The question is which share of Hg replaced by Cd gives Zn5Hg3S8 (Pm) a density of 4.60 g/cm³, to within 0.08 g/cm³, and it is answered by Stillinger-Weber calculations in LAMMPS. Calculations are available only at 0, 33.3, 66.7 and 100 %, so the answer has to be chosen from among these settings.

At 33.3 %, the first run gives a value of 5.25 g/cm³.

This is too high, and with a single run it is not clear which way to go, so a second run is made at 100 %. It gives 4.42 g/cm³.

The target now lies between the results at 33.3 % and 100 %, so the next run is at 66.7 %, between the two. It gives 4.84 g/cm³.

The search therefore stops without success. The results for 66.7 % and 100 %, two neighbouring settings, enclose 4.60 g/cm³, but neither is within the tolerance. We report 100 % as the closest, with 4.42 g/cm³, and note that a straight line between the two results reaches the target at about 86 %.